At what pressure does the mean nearest-neighbour distance of GaAlSb2 (P-4m2) reach 2.574 Å, to within 0.004 Å? In this example we answer that question with PBEsol calculations in VASP 6.6.1. You cannot pick any setting you like, though. A run can be carried out at 0, 2, 4 and 6 GPa only.

Starting at 4 GPa, we obtain 2.599 Å.
So far the value is too high. Since pressure usually brings the atoms closer together, the next setting to try is 6 GPa, which gives 2.576 Å.
That falls within the tolerance, and the search is complete.